# Searching films with (11-20) faces for a target ionisation energy

Task: find which of 12 films with (11-20) faces has an ionisation energy of 4.7 eV within 0.1 eV, calculating the ionisation energy with PBE in VASP for one candidate at a time. Band gap for each candidate, from earlier calculations:

| candidate | crystal structure | film | band gap (eV) |
|---|---|---|---|
| NaYbS2(11-20) | R-3m | 3.9 Å | 3.05 |
| GaBPN(11-20) | R3m | 9.6 Å | 0.92 |
| Ga3AsP2(11-20) | P3m1 | 7.9 Å | 1.20 |
| SnPbTeS(11-20) | R3m | 11.0 Å | 0.52 |
| In2PN(11-20) | P3m1 | 9.7 Å | 0.32 |
| InAlSb2(11-20) | R3m | 9.1 Å | 0.86 |
| Al2Ga2BiSbP2(11-20) | – | 8 Å, Bi at the surface | 1.07 |
| Ca2NCl(11-20) | P-3m1 | 5.4 Å | 0.45 |
| BaAg2S2(11-20) | P-3m1 | 6.6 Å | 1.16 |
| Al3Ga2Sb5(11-20) | R3m | 4.4 Å | 1.25 |
| CdZnS2(11-20) | P3m1 | 8.0 Å | 2.11 |
| ScCuTe2(11-20) | P3m1 | 6.4 Å | 0.50 |

For films with (11-20) faces, earlier results link a larger band gap mostly to a higher ionisation energy. The next candidate is picked accordingly.

For NaYbS2(11-20), tried first, the ionisation energy comes out at 5.8 eV. To come down, the search turns to a smaller band gap: Al3Ga2Sb5(11-20) (band gap 1.25 eV) yields 5.0 eV. A straight line through the last two results puts the target at a band gap of about 0.58 eV. Nearest among those left is SnPbTeS(11-20) (0.52 eV), which gives 4.4 eV. Too low, hence InAlSb2(11-20), with band gap 0.86 eV, which is larger. It gives 4.7 eV. This is the crystal sought. The search took four runs.